**Targeting a prescribed mean nearest-neighbour distance of Mg3Ag2P2S (P4/mmm) via the pressure**

For Mg3Ag2P2S (P4/mmm), the pressure required for a mean nearest-neighbour distance of 2.60 Å within 0.01 Å is located by successive r2SCAN runs in VASP. Calculations are available only at the following settings: 0, 4, 8, 12 and 16 GPa.

At 0 GPa, the initial calculation yields 2.64 Å. The current value is too high. Since pressure usually brings the atoms closer together, the next run uses 4 GPa and gives 2.60 Å. This agrees with the target within the tolerance. The search ends after two runs.